# Finding the biaxial strain in the (111) plane that gives MgO (rock salt) the wanted maximum zone-centre phonon frequency without LO shift

Let's find which biaxial strain in the (111) plane brings the maximum zone-centre phonon frequency without LO shift of MgO (rock salt) to 390.6 cm⁻¹, within 2.0 cm⁻¹. The calculations use PBE in Quantum ESPRESSO. The set of possible runs is limited to -1.6, -0.8, 0, +0.8 and +1.6 %.

Starting at 0 %, the result is 365.9 cm⁻¹.
That's under the target, and a single run doesn't show the direction. So we try -0.8 %, and that gives 378.4 cm⁻¹.
Using a straight line through the two latest runs, we'd expect the target at about -1.58 %. We run the nearest setting, -1.6 %, and get 391.4 cm⁻¹.
That is within the tolerance, so the search ends here, after three runs.

To keep track, the table below lists every run so far in the order it was carried out.

| strain (%) | max. phonon at Γ, no LO shift (cm⁻¹) |
|---|---|
| 0 | 365.9 |
| -0.8 | 378.4 |
| -1.6 | 391.4 |